### Selecting a crystal by net spin moment per atom from crystals of space group Amm2

Which of 12 crystals of space group Amm2 comes to a net spin moment per atom of 1.796 μB, within 0.070 μB? Calculations with PBEsol in GPAW, made one candidate at a time, answer this. Earlier calculations provide the following values of the density of states near the Fermi level for the candidates.

| candidate | DOS within 0.2 eV of the Fermi level (states/eV per atom) |
|---|---|
| Mn2Fe5Co | 1.176 |
| Mn2Fe5Pt | 1.296 |
| VMnC2 | 0.748 |
| Co3Ni2Rh | 0.902 |
| ZrMnNi2 | 0.780 |
| Ti3Mn3InAs | 0.800 |
| Co3Au3Sn2 | 1.147 |
| Fe5Co2Pd2Pt | 0.759 |
| CoPt5Si2Ge | 0.524 |
| Mn3Ni3Sn2 | 0.883 |
| FePdB2 | 0.403 |
| Al3CoNiPt | 0.533 |

Among crystals of space group Amm2, a higher density of states near the Fermi level has mostly gone with a larger net spin moment per atom in earlier results. This guided the choice of candidates.

I began with Mn2Fe5Pt, which gave 1.916 μB. This is too high, so I turned to a crystal with a lower density of states near the Fermi level: Mn2Fe5Co, whose density of states near the Fermi level is 1.176 states/eV per atom. It gave 1.846 μB. With this result inside the tolerance, this crystal is the one sought, found after two runs.